## Mean nearest-neighbour distance as a selection criterion for crystals that contain fluorine

Among 15 crystals that contain fluorine we look for a crystal whose mean nearest-neighbour distance is 3.381 Å to within 0.040 Å. Each candidate is calculated separately with PET-MAD-S 1.6, using UPET.

For all candidates the mean atomic mass is known in advance:

```
candidate         structure  mean atomic mass (u)
Ba6In2NF              Fm-3m                 108.7
KBaF3      cubic perovskite                  46.7
Sr2CaF6                Immm                  36.6
BaMgCl2F2                Cm                  45.1
NaLiP2F12              R-3m                  20.0
BaCdPF               P4/nmm                  74.9
Cs3Br2F               P-6m2                  96.3
ScInF6                P-3m1                  34.2
InF               rock salt                  66.9
CaCdF4               P4/mmm                  38.1
YH2F                 P4/mmm                  27.5
Hg2NF                   R3m                 108.5
Cs2NaF3               P-3m1                  57.6
GeF3                  Fm-3m                  32.4
CaMgF4               Pmn2_1                  23.4
```

Among crystals that contain fluorine, earlier results show a common trend: the higher the mean atomic mass, the larger the mean nearest-neighbour distance, in most cases. This trend directs the search.

For Cs2NaF3, chosen first, the result is 2.730 Å. A candidate with a higher mean atomic mass should bring the value up. The next one is Cs3Br2F, whose mean atomic mass is 96.3 u, and it gives 3.392 Å. This matches the target of 3.381 Å within the tolerance. The crystal sought has been found.